Which thickness of a film with (11-20) faces gives CdTe (wurtzite) a band gap of 2.5 eV, within 0.1 eV? Calculations with PBE+D3(BJ), carried out in GPAW, settle this. All calculations start from structures that had been relaxed with PBE. The accessible settings are limited to 4.7, 7, 9.4 and 11.7 Å.

A first run at 9.4 Å gives 1.6 eV. The value so far falls short of the target. To find the direction, a second run is made at 11.7 Å, which gives 1.5 eV. Since the last step went the wrong way, 4.7 Å is tried instead. It gives 2.4 eV. This lies within the tolerance of the target, and the search ends.